Which of the 12 crystals of space group R3 that contain nitrogen reaches an elastic constant C44 of 68.12 GPa, within 3.00 GPa? The candidates are calculated in turn with PET-OMAD-S, using UPET 0.3.1. The volume per atom of each candidate is known from earlier calculations and is listed in the following table.

```
candidate	volume per atom (Å³)
Zn2Ge2N3Cl3	14.42
SrHfC3N6	15.93
Ge3Sn3N8	13.08
Y2Sc3GaN6	14.05
Si3Sn3N8	12.16
Mg2Ge2N3Cl3	15.07
Zr3Ge3N8	12.42
AlGa7As6N2	17.94
Zr3Sn3N8	15.34
Sc3Al2GaN6	12.42
Al2Ga3InN6	11.67
Zr6CN3	14.27
```

Since earlier results for crystals of space group R3 that contain nitrogen show that a larger volume per atom mostly comes with a lower elastic constant C44, the candidates are chosen with this in mind.

1. For AlGa7As6N2, taken first, the result is 46.71 GPa.
2. This is too low, so a crystal with a smaller volume per atom is chosen next: SrHfC3N6, with a volume per atom of 15.93 Å³. It gives 23.73 GPa.
3. The result for SrHfC3N6 moved away from the target, against the rule of thumb, so the volume per atom is not all that counts. The search continues. Since the value lies below the target, Ge3Sn3N8 follows, with its smaller volume per atom of 13.08 Å³. It yields 50.01 GPa.
4. Too low. We move to a smaller volume per atom and take Si3Sn3N8, whose volume per atom is 12.16 Å³. The result is 66.41 GPa.

With this value the target of 68.12 GPa is met within the tolerance, and this crystal is taken as the one sought.